### Finding the biaxial strain in the (0001) plane that gives LaHg2 (P6/mmm) the Fermi velocity we want

For LaHg2 (P6/mmm), we look for the biaxial strain in the (0001) plane that brings the Fermi velocity to 4.5 ×10⁵ m/s, within 0.1 ×10⁵ m/s. Each run uses revPBE in GPAW 26.7.0. The structures we start from come out of an earlier relaxation with PBE, not with the method used here. We can only run calculations at -3, -2, -1 and 0 %, so those are the settings we have to work with.

Running first at -3 %, we get 4.2 ×10⁵ m/s. Starting at an end of the range, we get a value that is too low. That leaves one direction to search in. -2 % comes next and gives 4.5 ×10⁵ m/s. That is within the tolerance, so we stop here after two runs.